For Zn3TeSeS (P3m1), the biaxial strain in the (11-20) plane giving a density of 5.05 g/cm³, within 0.02 g/cm³, was sought. The runs used Stillinger-Weber in LAMMPS. Runs were available for -3, -1.5, 0, +1.5 and +3 %, and only for these.

The first run, at −1.5 %, gave 5.14 g/cm³. The value so far was too high. Because stretching a crystal usually lowers its density, the next run used +1.5 %, which gave 4.97 g/cm³. A linear estimate from the last two runs put the target at about +0.1 %. The run was made at 0 %, the closest setting available, and gave 5.06 g/cm³. This lay close enough to 5.05 g/cm³, and the search was ended after three runs.

Every run mentioned above appears in the table that follows, ordered as it was carried out.

```
strain (%)  density (g/cm³)
−1.5                   5.14
1.5                    4.97
0                      5.06
```